**Choosing among crystals that contain cadmium by band gap**

Among 11 crystals that contain cadmium, which one has a band gap of 1.512 eV, to within 0.100 eV? Each candidate is calculated in turn with PBE+D3(BJ), using ABINIT. From previous calculations we already know the formation energy of each candidate. These values are collected in the following table.

| candidate | formation energy (eV/atom) |
|---|---|
| MgCdI4 (P2_1/m) | -1.077 |
| Mg2CdHgI8 (Pm) | -1.006 |
| CdHg3I8 (P-42m) | -0.647 |
| MgCdCl4 (C2/m) | -1.602 |
| CdHg3Br8 (P-42m) | -0.723 |
| CdPbSeS (P-6m2) | -0.354 |
| ZnCdCl4 (C2/m) | -1.193 |
| CdSnS2 (R3m) | -0.409 |
| MgCdBr2Cl2 (Cm) | -1.506 |
| CdHg3Cl8 (P-42m) | -0.779 |
| CdPbI4 (P3m1) | -0.909 |

In earlier results for crystals that contain cadmium, crystals with a higher formation energy have usually had a smaller band gap. The search makes use of this trend.

1. We start with CdHg3Cl8. Its band gap is calculated to be 1.809 eV.
2. Since the value is too high, we try CdHg3I8, whose formation energy is higher at -0.647 eV/atom. The result is 1.231 eV.
3. The last two results, joined by a straight line, point to a formation energy near -0.711 eV/atom. We therefore try CdHg3Br8 (-0.723 eV/atom), the nearest remaining candidate, and obtain 1.489 eV.

This is the crystal we were looking for, so the search stops here.